This section describes a search among 16 crystals that contain silver for a density of 11.67 g/cm³, allowing 0.30 g/cm³. Candidates are calculated one at a time with SCAN in VASP. The known values of the mean atomic mass for all candidates are collected in the table below.

```
candidate   structure  mean atomic mass (u)
Ag2PbAsI         P3m1                   125
Sc2AlAg         F-43m                    56
InAg5Sn2         Pmm2                   111
SrAgO2         P4/mmm                    57
AgPb           P4/mmm                   158
Li2AgSb       Heusler                    61
Ag3Sn           Fm-3m                   111
Cs2AgBiBr6      Fm-3m                   106
YAgO3          P6_3cm                    49
AgRu          WC type                   104
AgI         rock salt                   117
KAgI2           P-3m1                   100
Cs2AgBiCl6      Fm-3m                    80
Ag2AuSn       Heusler                   133
TiAlCoAg         P4mm                    60
GaAgHg2S4      Pmn2_1                    88
```

For crystals that contain silver, earlier results indicate that the density is mostly higher where the mean atomic mass is higher. The choice of candidates follows this trend.

For Sc2AlAg, the first candidate, the calculation yields 4.83 g/cm³.

We are below the target, so a crystal with a higher mean atomic mass comes next. For Ag2AuSn, with 133 u, the value is 11.74 g/cm³.

With this value inside the tolerance, the search is complete after two runs, and this crystal is the one sought.